**Finding the biaxial strain in the (0001) plane that gives VAlO3 (R32) a chosen volume per atom**

This search concerns VAlO3 (R32). We want its volume per atom to come to 9.741 Å³, within 0.008 Å³, by choosing the biaxial strain in the (0001) plane. Each setting is calculated with MACE-MPA-0 in MACE. Settings in between cannot be run. The allowed settings are 0, +0.5, +1 and +1.5 %.

The first setting tried is +1.5 %. It yields 9.796 Å³. So far the result is too high. Since stretching a crystal usually gives it more volume, we move to +1 %. The result is 9.742 Å³. The tolerance is met. The search took two runs in total.